# Screening films with (100) faces for a set ionisation energy

Among 9 films with (100) faces, we search for one with an ionisation energy of 6.59 eV, within 0.07 eV, calculating each candidate in turn with PBE in GPAW.

From earlier calculations, the mean nearest-neighbour distance of each candidate is known. The values are as follows.

```
candidate       crystal structure    film  mean nearest-neighbour distance (Å)
Na4AgCl5(100)                Immm   6.0 Å                                2.765
Si3C(100)                    Fmm2   6.8 Å                                1.879
Zn3Te2S(100)                I-4m2   6.3 Å                                2.478
ZnSnO3(100)                  C2/m  12.6 Å                                1.980
BiSbSe3(100)                 Pnma   5.8 Å                                2.706
KClO3(100)                   Pnma   6.9 Å                                1.787
K2S3(100)                  Cmc2_1   7.3 Å                                2.512
NbSi2BiO8(100)              I-4m2   6.9 Å                                1.737
ZrGeO4(100)                  Cmmm   6.6 Å                                1.902
```

For films with (100) faces, earlier results link the two properties in opposite directions: where the mean nearest-neighbour distance is larger, the ionisation energy is mostly lower. That pattern steers the search.

1. The first candidate is Zn3Te2S(100), and its ionisation energy comes out at 5.22 eV.
2. Too low. We turn to ZnSnO3(100), whose mean nearest-neighbour distance is smaller at 1.980 Å, and obtain 6.16 eV.
3. On a straight line, the target sits at a mean nearest-neighbour distance around 1.752 Å. We pick NbSi2BiO8(100), whose mean nearest-neighbour distance of 1.737 Å comes closest, and obtain 6.63 eV.

This is the crystal the search is after, found after three runs.